# Identification of a crystal with a given effective hole mass among crystals that contain germanium

This section searches 13 crystals that contain germanium for an effective hole mass of 1.627 mₑ within 0.100 mₑ, calculating one candidate at a time with PBE in VASP.

The band gap of each candidate is known from earlier calculations and is listed in the following table.

| candidate | structure | band gap (eV) |
|---|---|---|
| Al4SiGeS10 | Pmn2_1 | 2.0 |
| Ge5SnN8 | R-3m | 1.0 |
| Ge2SnN4 | Imma | 0.5 |
| GeS | R3m | 0.5 |
| HfGe3O8 | C2/m | 1.7 |
| Ti2Ge3SnO9 | P4/mmm | 1.4 |
| Ge3Sn3N8 | C2 | 0.4 |
| SiGe2SnO8 | P3 | 2.9 |
| Ge3SnBi4O14 | R-3m | 2.4 |
| Zr2HfGeO8 | P-4m2 | 1.0 |
| ZrGeO4 | Pmc2_1 | 2.1 |
| Cs2GePbI6 | P4/m | 1.0 |
| HfSi2GeO8 | P3m1 | 3.9 |

Earlier results for crystals that contain germanium show that those with a larger band gap mostly have a larger effective hole mass. This guides the choice of the next candidate.

The first calculation, for HfSi2GeO8, yields an effective hole mass of 1.790 mₑ. The value lies above the target. Choosing a smaller band gap, the next candidate is Ge3SnBi4O14 at 2.4 eV, giving 2.468 mₑ. The result for Ge3SnBi4O14 moved away from the target, contrary to the rule of thumb, so the band gap alone does not determine the outcome. The search continues. Since the value is too high, the search moves to a smaller band gap and takes Ti2Ge3SnO9 (1.4 eV), which yields 1.359 mₑ. The last two results, connected by a straight line, point to a band gap of about 1.6 eV. The next candidate is therefore HfGe3O8, whose band gap of 1.7 eV is closest. Its result is 1.572 mₑ. This is the crystal that was looked for, and the search stops here.